Among 8 films that contain titanium, a crystal with a surface energy of 1.41 J/m², within 0.07 J/m², was sought. Candidates were calculated one after another using PBE in CP2K.

The following values of mean nearest-neighbour distance, one per candidate, came from earlier calculations.

| candidate | crystal structure | film | mean nearest-neighbour distance (Å) |
|---|---|---|---|
| TiSi(100) | Pnma | 16.3 Å | 2.473 |
| TiN(110) | rock salt | 6.0 Å | 2.013 |
| TiIr2WO8(010) | Immm | 9.7 Å | 1.932 |
| TiCuO2(11-20) | R-3m | 4.4 Å | 1.908 |
| TiNbC(11-20) | P3m1 | 7.7 Å | 2.083 |
| TiIrO4(010) | P2_1/c | 7.3 Å | 1.914 |
| HfTi2N3(001) | Immm | 13.7 Å | 2.119 |
| HfTiO4(010) | P2_1/m | 3.6 Å | 1.871 |

Earlier results for films that contain titanium showed that those with a larger mean nearest-neighbour distance mostly had a higher surface energy. This guided the choice of candidates. The first calculation, for TiNbC(11-20), gave 2.69 J/m². Since the last result exceeded the target, HfTiO4(010) was tried next, as its mean nearest-neighbour distance of 1.871 Å was smaller. It gave 0.48 J/m². The last two results, joined by a straight line, suggested a mean nearest-neighbour distance of about 1.960 Å. The next run was therefore for TiIr2WO8(010), at 1.932 Å, and gave 1.44 J/m². The tolerance was met with this crystal, and the search ended.